**Tuning the volume per atom of InAlN2 (R-3m) by biaxial strain in the (0001) plane**

I want to find the biaxial strain in the (0001) plane at which InAlN2 (R-3m) has a volume per atom of 10.97 Å³, within 0.03 Å³. For this, I run PBE calculations in CP2K. I can run the calculations only at the following settings: -1, 0, +1 and +2 %.

At 0 %, the first calculation yields 10.80 Å³. The last run left the value too low. Given that stretching a crystal usually gives it more volume, the next setting should be +1 %. With it I get 10.98 Å³. The result lies within the tolerance. I end the search after two runs.